## A search of crystals of two elements for a target maximum zone-centre phonon frequency without LO shift

The task is to find, among 15 crystals of two elements, a crystal whose maximum zone-centre phonon frequency without LO shift is 2073 cm⁻¹, allowing a deviation of 10 cm⁻¹. We calculate the candidates one after another with r2SCAN in VASP. We already know the mean atomic mass of all candidates. It is listed below.

| candidate | structure | mean atomic mass (u) |
|---|---|---|
| SbAs | R3m | 98 |
| NiMo | Pmma | 77 |
| TiGe | rock salt | 60 |
| Hf2Pd | antifluorite | 154 |
| ScAg | P4/nmm | 76 |
| Zr3Sn | Pm-3n | 98 |
| MgCd | CsCl type | 68 |
| AlH3 | R-3c | 8 |
| Ga4N | Pm-3m | 59 |
| Mn2P | I4/mcm | 47 |
| RuSb2 | Pnnm | 115 |
| Ir3Pb | Cu3Au type | 196 |
| Ga2Cu | P4/mmm | 68 |
| Cu3Ag | Cu3Au type | 75 |
| CuO | rock salt | 40 |

It helps to know a trend seen in earlier results for crystals of two elements: a higher mean atomic mass usually comes with a lower maximum zone-centre phonon frequency without LO shift. We rely on this trend when picking candidates. For the first run we choose Mn2P, and obtain 498 cm⁻¹. We are below the target, so we look for a lower mean atomic mass. The choice falls on AlH3, with 8 u, which gives 2072 cm⁻¹. This crystal meets the target within the tolerance, which concludes the search.